Among 12 films with (010) faces, we searched for one with an ionisation energy of 5.002 eV, within 0.090 eV, calculating one candidate at a time with VASP at the PBE level.

For each candidate, the table below gives the band gap obtained in earlier calculations.

\begin{tabular}{lrrr}
\hline
candidate & crystal structure & film & band gap (eV) \\
\hline
Al3GaAs3P(010) & Cm & 6.0 Å & 0.377 \\
AlGa2AsPN(010) & – & 7 Å, As at the surface & 1.730 \\
Si2Sn(010) & Imm2 & 6.2 Å, H-capped & 1.095 \\
LuSc2N3(010) & Immm & 4.6 Å & 0.464 \\
AlIn4SbP4(010) & Cm & 6.3 Å & 0.631 \\
AlGaInAs3(010) & Imm2 & 6.2 Å & 0.320 \\
Cd4SeS3(010) & Cm & 4.2 Å & 2.300 \\
MgZnO2(010) & Cm & 6.6 Å & 2.100 \\
Sc4AlInN6(010) & Cmmm & 6.7 Å & 0.972 \\
YTaPb2O6(010) & Amm2 & 12.4 Å & 2.525 \\
Sc2Se3(010) & Pnma & 5.7 Å & 1.334 \\
NaBiS2(010) & Fdd2 & 8.8 Å & 1.250 \\
\hline
\end{tabular}

In earlier results for films with (010) faces, crystals with a larger band gap mostly had a higher ionisation energy as well, which guides the selection here.

We began with LuSc2N3(010), whose ionisation energy comes out as 3.135 eV.

Since the result falls short of the target, we moved to a larger band gap and calculated MgZnO2(010) (2.100 eV), obtaining 5.730 eV.

A linear estimate from the last two results places the target near a band gap of 1.641 eV. The closest remaining candidate is AlGa2AsPN(010), with 1.730 eV. It gives 5.421 eV.

On a linear estimate, the target should be met at a band gap near 1.228 eV. NaBiS2(010), with a band gap of 1.250 eV, is the nearest of the remaining crystals and gives 5.016 eV.

With this result, the search has found the crystal it was looking for, after four runs.